Using rVV10 in Quantum ESPRESSO, we calculate the formation energy of 10 crystals that contain fluorine one at a time until one reaches -0.38 eV/atom, within 0.06 eV/atom. Each candidate's mean atomic mass is known already. These values are listed below.

| candidate | structure | mean atomic mass (u) |
|---|---|---|
| NaYF4 | R-3m | 31.31 |
| Sn4NClF4 | Cm | 60.03 |
| SnAs2H22C16Br6F2 | P-1 | 20.41 |
| HgH4C3NF2 | P-1 | 26.61 |
| CaCdPF | P4/nmm | 50.62 |
| Pb4NClF4 | Cm | 95.42 |
| Ge4NClF4 | Cm | 41.60 |
| C4S3F4 | P-1 | 20.02 |
| CdPbPF | P4/nmm | 92.40 |
| SnH22C16Br6N2F2 | P-1 | 17.93 |

Since earlier results for crystals that contain fluorine show that a higher mean atomic mass mostly comes with a lower formation energy, we choose the next candidate with this in mind.

1. NaYF4 is calculated first, and its formation energy is -3.82 eV/atom.
2. As this falls short, the next choice is SnH22C16Br6N2F2, whose mean atomic mass of 17.93 u is lower, and its result is -0.38 eV/atom.

This crystal satisfies the target of -0.38 eV/atom, which ends the search.